There are 9 crystals of space group Cmmm that contain oxygen to choose from. We look for one with a shear modulus of 92.43 GPa, within 2.00 GPa. The shear modulus is calculated with PBE in VASP, one candidate at a time. Earlier calculations give the volume per atom of every candidate. These values are listed below.

```
candidate,volume per atom (Å³)
LiTa2AgO6,12.12
Zr3GeO8,12.24
MnSiO4,8.77
LuTaO4,12.95
HfSi2SnO8,10.29
TiSiO4,9.36
Si2GeSnO8,9.54
LiInO2,13.72
TiGeO4,10.25
```

Earlier data on crystals of space group Cmmm that contain oxygen help here. In these, the shear modulus is mostly lower where the volume per atom is larger. This tells us which candidate to try.

The first calculation is for LiInO2. It gives 18.28 GPa. The result is below the target. The next candidate should have a smaller volume per atom. We take TiGeO4, whose volume per atom is 10.25 Å³. It gives 116.45 GPa. Too high. We move to a larger volume per atom and choose LiTa2AgO6 (12.12 Å³). The result is 93.57 GPa. The result is close enough to the target. This crystal is the answer.